### Searching among films with (110) faces that contain copper for a crystal with a given work function

Here I look among 8 films with (110) faces that contain copper for one with a work function of 3.08 eV within 0.07 eV, calculating each candidate in turn with PBEsol in the unnamed code. I start from the mean nearest-neighbour distances found in earlier calculations, listed here for each candidate.

```
candidate         crystal structure                    film  mean nearest-neighbour distance (Å)
Hf4CuAu(110)                      –  9 Å, Cu at the surface                               2.7482
La3Sc2InCu6(110)                  –  7 Å, Sc at the surface                               2.8168
Zn2NiCu(110)                   Pmmm                   8.4 Å                               2.4899
In2CuAu3(110)                     –  8 Å, In at the surface                               2.7636
Ni5Cu2Pd3(110)                    –  9 Å, Cu at the surface                               2.4911
Al4Ni5Cu(110)                P4/mmm                   4.1 Å                               2.4160
LaInCu2(110)                Heusler                   9.6 Å                               2.7723
Al2CoCu(110)                 P4/mmm                   8.1 Å                               2.4377
```

Among films with (110) faces that contain copper, a larger mean nearest-neighbour distance has mostly gone with a smaller work function in earlier results, and this guides my choice.

1. For Al4Ni5Cu(110), my first candidate, I obtain 4.79 eV.
2. Too high. I move to a larger mean nearest-neighbour distance and choose LaInCu2(110) (2.7723 Å), which gives 3.06 eV.

This is the crystal I was looking for, found after two runs.